Share of Ni replaced by Mn as a handle on the lattice parameter a of Ni (fcc)

Task: find the share of Ni replaced by Mn at which the lattice parameter a of Ni (fcc) reaches 3.4636 Å, within 0.0010 Å. Each trial is a PBEsol calculation in Quantum ESPRESSO 7.5. The settings that can be run are 0, 3.7, 6.25 and 12.5 %, and nothing in between.

Starting at 3.7 %, the result is 3.4698 Å. Next, to find out which way to move from a value that is too high, we run at 0 %: 3.4635 Å. The target of 3.4636 Å is now met within the tolerance, and the search is complete. Exactly 3.4636 Å corresponds, by interpolation between the runs, to about 0.06 %.